### A worked example: screening crystals that contain oxygen by Young's modulus

Among 13 crystals that contain oxygen, we look for one whose Young's modulus comes to 210 GPa, allowing 6 GPa either way. We calculate the Young's modulus with SevenNet-0 in SevenNet, one crystal at a time. Earlier calculations give us the formation energy of every candidate. These values are collected in the following table.

| candidate | formation energy (eV/atom) |
|---|---|
| Mg2HfGeO6 (R3) | −2.6622 |
| ZnCd2CuO4 (Pm) | −0.9472 |
| Ba4HfSn3O12 (Im-3m) | −2.5400 |
| HfTiNb2O8 (Pm) | −2.8602 |
| AlGa2P3O12 (C2) | −2.3388 |
| Ba2TiTaO6 (P4/mmm) | −3.0568 |
| NbO2 (rutile) | −2.4492 |
| TiSiGe2N4O2 (P1) | −1.1681 |
| Sc2Sn2O7 (C2/m) | −2.4276 |
| Ba4ZrHfNb2O12 (P4/mmm) | −3.0550 |
| SnSiO4 (F-43m) | −2.0390 |
| LiGa2AgO4 (P3m1) | −1.4209 |
| Na3Ta2AgSb2O12 (R3) | −1.9809 |

Earlier calculations on crystals that contain oxygen show a trend that guides our choice: crystals of this kind with a higher formation energy mostly have a lower Young's modulus. First we take Ba4ZrHfNb2O12, for which the Young's modulus is 195 GPa. Too low. So the next pick has a lower formation energy. Ba2TiTaO6, with −3.0568 eV/atom, gives 214 GPa. That is within the tolerance, which means we have found the crystal we wanted.